Which of 14 elemental crystals has a density of states near the Fermi level of 1.89 states/eV per atom, within 0.06 states/eV per atom? We calculate the density of states near the Fermi level for one candidate at a time with PW91 in GPAW. We already know the volumes per atom from earlier calculations. They are:

```
candidate      volume per atom (Å³)
Al (P6_3/mmc)                16.671
Au (fcc)                     18.222
Ta (bcc)                     18.251
Ru (hcp)                     13.752
Ta (fcc)                     18.816
Al (I4_1/amd)                19.309
Pt (fcc)                     15.691
Fe (fcc)                     10.645
Pt (hcp)                     15.794
Pd (fcc)                     15.364
Nb (fcc)                     18.659
Cd (fcc)                     22.574
Li (hcp)                     20.382
W (hcp)                      16.510
```

In elemental crystals, a larger volume per atom tends to come with a lower density of states near the Fermi level. Earlier results show this, and it steers the next pick. Starting with Pd, we obtain 2.23 states/eV per atom. Since the value is too high, the next candidate has a larger volume per atom. That is W, with 16.510 Å³. Its result is 1.02 states/eV per atom. With a straight line through the last two results, we expect the target near a volume per atom of 15.686 Å³. We take Pt (fcc) (15.691 Å³) and get 1.90 states/eV per atom. This is the crystal we looked for.